Dependence of the volume per atom of Ti3MoN2 (Imm2) on the biaxial strain in the (001) plane and search for a target value

The biaxial strain in the (001) plane at which the volume per atom of Ti3MoN2 (Imm2) reaches 11.94 Å³, within 0.02 Å³, is determined from calculations with PET-OMAD-S in UPET 0.3.1. Only the settings -3, -2, -1 and 0 % could be sampled in the runs.

The initial run is performed at -3 % and gives 11.70 Å³. The last value was found to be too low. This points to the side of -1 %, because stretching a crystal usually gives it more volume, and a value of 11.94 Å³ was obtained with that setting. Since the deviation from 11.94 Å³ is within the tolerance, this setting was accepted and the search was terminated after two runs.